At which biaxial strain in the (001) plane does the minimum direct gap of ZnSnAs2 (I-42d) come to 0.785 eV, to within 0.002 eV? Calculations with G0W0@HSE06 in VASP are used to find out. Geometry relaxation had been carried out with HSE06 and was not repeated here. Runs are limited to -1, -0.5, 0, +0.5 and +1 %.

At 0 %, the calculated value is 0.775 eV.

Too low. With a single point the direction is undetermined, so -0.5 % is tried next and gives 0.785 eV. This is within the tolerance, and the search ends.